## Finding the biaxial strain in the (0001) plane at which Hg2SeS (P3m1) reaches a set volume per atom

For Hg2SeS (P3m1), the volume per atom depends on the biaxial strain in the (0001) plane. Runs with PBEsol in GPAW 26.7.0 find the biaxial strain in the (0001) plane that gives 26.9 Å³, within 0.1 Å³. The available settings are -2.4, -1.2, 0, +1.2 and +2.4 %. No other setting can be run.

The first run, at +2.4 %, gives 28.0 Å³. The value is too high. We know that stretching a crystal usually gives it more volume. So we move to +1.2 %. The result is 27.6 Å³. From the last two runs, a straight line puts the target at about -0.9 %. At -1.2 %, the closest setting, the run gives 26.9 Å³. This lies within the tolerance. The search is complete after three runs.